We now ask which of 14 crystals that contain copper has a formation energy of -1.58 eV/atom, within 0.07 eV/atom, calculating the formation energy for one candidate at a time with revPBE in SIESTA 5.4.2.

Earlier calculations provide the mean nearest-neighbour distance for each of the candidates, and we collect these values in the table that follows.

| candidate | mean nearest-neighbour distance (Å) |
|---|---|
| Cu2PbO2 (C2/c) | 1.9815 |
| Co2Cu (P4/mmm) | 2.4001 |
| LaCuSbO (P4/nmm) | 2.5467 |
| TiAlCoCu (Pmmm) | 2.5487 |
| Al2Ni2CuIr (P-4m2) | 2.4757 |
| LaCuSbCl (R3m) | 2.5287 |
| LaCuPCl (R3m) | 2.3590 |
| Ni2Cu2Ir (R-3m) | 2.5571 |
| Al2CuPt2Ir (P-4m2) | 2.5491 |
| ScInCu2O4 (P2/m) | 1.9513 |
| SrCuOF (P4/nmm) | 2.3622 |
| InCu2 (P6_3/mmc) | 2.6564 |
| ZrCu (Cm) | 2.6724 |
| InCuO (Aem2) | 2.0431 |

Since earlier results for crystals that contain copper mostly pair a larger mean nearest-neighbour distance with a higher formation energy, we can use the mean nearest-neighbour distance to steer the search among these candidates. Beginning with ZrCu, we find a formation energy of -0.11 eV/atom. As the last result is too high, we pick LaCuPCl, whose mean nearest-neighbour distance of 2.3590 Å is smaller, and find -0.93 eV/atom. By a linear estimate from the last two results, the target should lie at a mean nearest-neighbour distance of about 2.1106 Å. The candidate left that comes nearest is InCuO, with 2.0431 Å, and its result is -0.36 eV/atom. The rule of thumb fails for InCuO, whose result lies further from the target, and this reminds us that the mean nearest-neighbour distance is not the only influence. We carry on with the search. Since the result is too high, ScInCu2O4 comes next. Its mean nearest-neighbour distance of 1.9513 Å is smaller. The calculation gives -1.64 eV/atom. The result lies close enough to the target of -1.58 eV/atom, and this crystal is therefore the one sought.